**Crystals of four elements: looking for a chosen transverse speed of sound**

Here the task is to find, among 11 crystals of four elements, a crystal whose transverse speed of sound is 3.485 km/s, with a tolerance of 0.100 km/s. Each candidate is calculated separately with PET-MAD-S 1.6, running UPET 0.3.1.

I start from the volume per atom of the candidates, which is known from earlier calculations:

```json
[
  {"candidate": "Nb4P4SeS3", "structure": "C2", "volume per atom (Å³)": 16.57},
  {"candidate": "AgRu5WMo", "structure": "Amm2", "volume per atom (Å³)": 14.29},
  {"candidate": "Zn2CdHg3S6", "structure": "P3m1", "volume per atom (Å³)": 23.69},
  {"candidate": "Al2InBi2As", "structure": "Cm", "volume per atom (Å³)": 30.60},
  {"candidate": "Ti4AlInC2", "structure": "P-6m2", "volume per atom (Å³)": 14.44},
  {"candidate": "GaInCu2Se4", "structure": "I-42m", "volume per atom (Å³)": 23.16},
  {"candidate": "Ga6Sb3As2P", "structure": "Pm", "volume per atom (Å³)": 25.29},
  {"candidate": "TiWSiC", "structure": "R3m", "volume per atom (Å³)": 12.88},
  {"candidate": "CdSnPbTe3", "structure": "P3m1", "volume per atom (Å³)": 31.81},
  {"candidate": "Li2CdSiSe4", "structure": "I-4", "volume per atom (Å³)": 24.25},
  {"candidate": "TiSi4GeN8", "structure": "Pm", "volume per atom (Å³)": 11.26}
]
```

For crystals of four elements, I know from earlier results that the transverse speed of sound mostly falls as the volume per atom rises. Where I need a lower transverse speed of sound, I pick a candidate whose volume per atom is larger.

1. To begin, I calculate CdSnPbTe3 and obtain a transverse speed of sound of 1.533 km/s.
2. The value falls short, so I look for a smaller volume per atom and pick Nb4P4SeS3, at 16.57 Å³. Its result is 3.460 km/s.

That is within the tolerance, so this is the crystal I was looking for.